Which of these 16 crystals of space group P6_3/mmc reaches a band gap of 3.298 eV? A miss of up to 0.100 eV is allowed. We compute the band gap of one candidate after another, using PBE in ABINIT 10.8.3.

The table shows the formation energy for every candidate, taken from earlier calculations.

```
candidate,formation energy (eV/atom)
TaPbS2,-0.881
CaHCl,-1.462
NbN,-0.974
InCuO2,-1.089
MoB2,-0.346
TaC,-0.484
Nb4AlC3,-0.633
LaGaO3,-2.568
AlCuO2,-2.031
CaHBr,-1.313
KCl,-1.965
La3Al,-0.201
BaH2,-0.491
CaHI,-1.091
K3P,-0.232
LaAlO3,-3.051
```

Among crystals of space group P6_3/mmc, a higher formation energy mostly goes with a smaller band gap. We use this to choose the next candidate.

Our first choice is InCuO2. The calculation gives 0.183 eV. The value falls short. We choose LaAlO3 next, since its formation energy, -3.051 eV/atom, is lower. It gives 3.328 eV. The search ends here. This crystal is the one.